### Tuning the strain normal to the plane of ZrSnSe2S2 (P3m1) by biaxial strain in the (0001) plane

We seek the biaxial strain in the (0001) plane for which the strain normal to the plane of ZrSnSe2S2 (P3m1) equals 0.752 % within 0.200 %. The calculations are done with PET-MAD-S 1.6+D3(BJ) using UPET 0.3.1. Runs were possible only at the settings -2.4, -1.2, +1.2 and +2.4 %.

The starting point is -2.4 %. It gives 1.670 %. The value obtained so far is too high. Since a crystal that is stretched in a plane usually gets thinner across it, the search moves to +1.2 %. This run gives -0.908 %. The last two runs suggest, on a straight line, a setting of about -1.1 %. The closest available choice is -1.2 %, which gives 0.892 %. The result falls within the tolerance. In total, the search took three runs.